Matching a target change in volume per atom within point defects in crystals that contain antimony

One at a time, candidates from 13 point defects in crystals that contain antimony are calculated with PBEsol in GPAW, until one shows a change in volume per atom of 1.184 % within 0.200 %.

Earlier calculations give the distance to the site's neighbours of each candidate, as listed below.

| candidate | crystal structure | defect | mean distance to neighbours (Å) |
|---|---|---|---|
| Ga4InSb5 | Cm | 12.5% Zn | 2.60 |
| AlInSbAs | P3m1 | Ge-doped, cell of 36 atoms | 2.64 |
| AlGaIn2Sb4 | Amm2 | Zn-doped, cell of 32 atoms | 2.61 |
| Ga5InSb4As2 | P3m1 | Se-doped, cell of 36 atoms | 2.65 |
| Bi2Sb2Te3Se3 | C2/m | I-doped, cell of 30 atoms | 3.19 |
| Li3Sb | P6_3/mmc | Cd-doped, cell of 24 atoms | 2.95 |
| YPtSb | half-Heusler | 12.5% Ge | 2.78 |
| Al4GaSb2As3 | Imm2 | Pb-doped, cell of 30 atoms | 2.81 |
| Al4GaSb5 | R3m | Se-doped, cell of 40 atoms | 2.61 |
| Ga3SbAs2 | Cm | 5.56% Be | 2.33 |
| GaInSb2 | R3m | 25% Zn, −1.5% biaxial strain in the (0001) plane | 2.60 |
| Ga6SbAs5 | P3m1 | Si-doped, cell of 36 atoms | 2.43 |
| Ga5SbAs4 | R3m | Pb-doped, cell of 30 atoms | 2.74 |

In earlier results for point defects in crystals that contain antimony, distance to the site's neighbours and change in volume per atom have mostly risen together, a larger distance to the site's neighbours going with a larger change in volume per atom. This helps decide which candidate to try. The calculation for Ge-doped AlInSbAs, the first candidate, gives 0.409 %. To bring the value up, a crystal with a larger distance to the site's neighbours is chosen: Pb-doped Ga5SbAs4, at 2.74 Å. It gives 2.667 %. Joining the last two results with a straight line points to a distance to the site's neighbours of roughly 2.67 Å. Of those left, Se-doped Ga5InSb4As2, at 2.65 Å, is nearest. It gives 0.969 %. The search ended without a match. Judging by the results so far and the rule that guided the search, the wanted crystal should have a distance to the site's neighbours between 2.65 Å and 2.74 Å, but none of the untried candidates falls in that range. The closest result was that of Se-doped Ga5InSb4As2, at 0.969 %.